Finding the shear strain between [0001] and [1-100] at which ScInN2 (R-3m) reaches a set band gap

Problem: at which shear strain between [0001] and [1-100] does the band gap of ScInN2 (R-3m) reach 1.901 eV, within 0.006 eV? Calculations with PBE in FLEUR MaX-R8.1 answer this. The crystal structures were relaxed beforehand with another method, PBEsol. The setting must be one of 0, +1.8, +3.6 and +5.4 %, as no other runs are possible.

Run one is made at +1.8 % and gives 1.851 eV.

Too low so far. A second run at 0 %, needed to see the direction, gives 1.897 eV.

This is within the tolerance, so the search ends here.